### Selection of a crystal with a target Young's modulus from crystals that contain carbon

To find which of 10 crystals that contain carbon has a Young's modulus of 167.2 GPa within 10.0 GPa, calculations with PET-MAD-S 1.6 in UPET 0.3.1 were carried out candidate by candidate.

The following table gives the formation energy of the candidates, taken from earlier calculations.

```
candidate   structure  formation energy (eV/atom)
VMoC            I-4m2                     −0.2845
GeSn4C3          Amm2                      0.7750
Si4Ge2SnC3       P3m1                      0.3504
Si2GeC          P-4m2                      0.2150
Zr3Hf3CN5        P31m                     −1.7933
LaYCF            P3m1                     −1.7532
VMoC2             R3m                      0.1725
Ta2WCN2         P-6m2                     −0.7341
Ta3Al3C5     P6_3/mmc                     −0.4404
TiTa5C6          C2/m                     −0.8076
```

Among crystals that contain carbon, a higher formation energy has been found in earlier results to go mostly with a lower Young's modulus, and the choice of candidates was guided accordingly. First, Ta2WCN2 was calculated, yielding a Young's modulus of 448.0 GPa. A crystal with a higher formation energy was needed after this high value, and GeSn4C3, at 0.7750 eV/atom, was calculated, giving 117.9 GPa. Drawing a straight line through the last two results gives a formation energy of about 0.5496 eV/atom. Calculation of Si4Ge2SnC3, the nearest remaining candidate at 0.3504 eV/atom, yielded 161.0 GPa. This crystal was therefore identified as the one sought, after three runs.